This section determines the thickness of a hydrogen-capped film with (110) faces at which SiC (zinc blende) attains a band gap of 1.72 eV, with a tolerance of 0.05 eV. All runs use PBE in GPAW 26.7.0. The crystal structures had been relaxed beforehand with a different method, PBEsol. The settings open to calculation are 4.6, 7.7, 10.8 and 13.9 Å.

Starting at 10.8 Å, we obtain 1.84 eV. With the value above the target, a probe at 4.6 Å follows. It returns 2.77 eV.

The value moved away from the target. We therefore turn to 13.9 Å, on the other side, which yields 1.70 eV. This meets the target of 1.72 eV within the tolerance. The search stops after three runs.